The aim was to find the pressure at which the lattice parameter c of Sn3Te2Se (I4/mmm) reached 18.105 Å within 0.020 Å. This was determined from PBEsol calculations in VASP 6.6.1. The grid of settings comprised 0, 1, 2, 3 and 4 GPa only.

The first run, at 0 GPa, gave 18.524 Å.

Because pressure usually shortens the lattice parameters, and the result up to that point was too high, 2 GPa was chosen next. It gave 18.304 Å.

A straight line through the last two runs reached the target at about 3.8 GPa. The nearest available setting was 4 GPa, which gave 18.111 Å.

With this result inside the tolerance, the search ended.